## Target volume per atom for Li2HCl (R-3m) through adjustment of the biaxial strain in the (0001) plane

This section describes a search: at which biaxial strain in the (0001) plane does the volume per atom of Li2HCl (R-3m) come to 13.71 Å³, within 0.03 Å³? The calculations were done with vdW-DF-cx, using VASP. For this question the available settings are 0, +1, +2 and +3 %. Intermediate values cannot be run.

At 0 %, the first calculation gives 13.25 Å³. The result so far is too low, and stretching a crystal usually gives it more volume. On that basis the search continues with +2 %, which returns 13.69 Å³. With this result inside the tolerance, the search is complete. It took two runs in total.